The question is which of 13 crystals of three elements has a mean nearest-neighbour distance of 2.7869 Å, to within 0.0300 Å. We answer it with PBE calculations in VASP, one candidate at a time.

For every candidate, the mean atomic mass is already known and appears in the following table.

| candidate | mean atomic mass (u) |
|---|---|
| Ge3SnO8 (Cmmm) | 38.72 |
| Ti3GeO8 (C2/m) | 28.69 |
| Fe3Co3Ni4 (P4mm) | 57.91 |
| FePtB (Cm) | 87.25 |
| NbInC2 (P6_3mc) | 57.94 |
| LiAuTe (Fddd) | 110.50 |
| BaCdSb2 (I4/mmm) | 123.31 |
| Rb2Pd3Se4 (Fddd) | 89.56 |
| Zr4Nb2N3 (C2/m) | 65.86 |
| AlNi2Si (P4/mmm) | 43.11 |
| RbLi2Au3 (P-3m1) | 115.04 |
| MgCuO2 (Ama2) | 29.96 |
| NbVSe4 (Cmmm) | 76.62 |

Earlier results for crystals of three elements show that those with a higher mean atomic mass mostly have a larger mean nearest-neighbour distance, and this trend guides the choice among the candidates. The search begins with FePtB, which yields 2.0665 Å. Being below the target, this points to a crystal with a higher mean atomic mass, and BaCdSb2, at 123.31 u, yields 3.1986 Å. The straight line through the last two results meets the target at a mean atomic mass of about 110.20 u, so LiAuTe, with 110.50 u, comes next. It gives 2.6953 Å. The last two results place the target at a mean atomic mass of about 112.83 u on a straight line. Nearest among the remaining crystals is RbLi2Au3 (115.04 u), which gave 2.7991 Å. This crystal therefore matches the target of 2.7869 Å, and the search stops after four runs.